# Target volume per atom for CoSi2 (fluorite): scan of strain along [111] under uniaxial stress

At which strain along [111] under uniaxial stress does the volume per atom of CoSi2 (fluorite) reach 13.020 Å³ within 0.008 Å³? Determined by calculations with PBE in GPAW 26.7.0. Only the settings -1, 0, +1 and +2 % are available for runs.

The first run, at 0 %, gives 12.917 Å³. The value so far is too low. Since stretching a crystal usually gives it more volume, the next setting is +2 %, which gives 13.021 Å³. The search is complete after two runs, as this result lies within tolerance.